We want to find, among 10 crystals of four elements, a crystal with an effective hole mass of 1.804 mₑ, allowing 0.090 mₑ either way. The effective hole mass is calculated one candidate after another with PBE in CP2K 2026.2. We start from what earlier calculations have already established, namely the band gap of each candidate, given in the table that follows.

```
candidate           band gap (eV)
SrTiSeO2 (Pmm2)             1.209
TiSiSn2O8 (C2/m)            1.611
AlAgTeSe (Cc)               1.037
LaScAl2O6 (P2_1/c)          3.645
Zn6TeSe4S (P3m1)            0.301
Ga3In2As2P3 (Cm)            0.366
Zn2Ge2AsP3 (C2)             0.784
HfCd2SnO6 (R3)              1.810
HfAlN2F (P-6m2)             1.963
ScBi3Se2O4 (Amm2)           1.136
```

To guide the choice, we use what earlier results for crystals of four elements show, namely that a larger band gap usually comes with a larger effective hole mass.

The search opens with HfCd2SnO6, whose effective hole mass is 2.445 mₑ.

Since the result is too high, we choose SrTiSeO2, whose band gap of 1.209 eV is smaller. The calculation gives 0.343 mₑ.

If the last two results are joined by a straight line, the target falls at a band gap of about 1.627 eV. The remaining candidate closest to this is TiSiSn2O8, with 1.611 eV, and we find 1.770 mₑ.

With this result the search ends, since the crystal matches the target of 1.804 mₑ.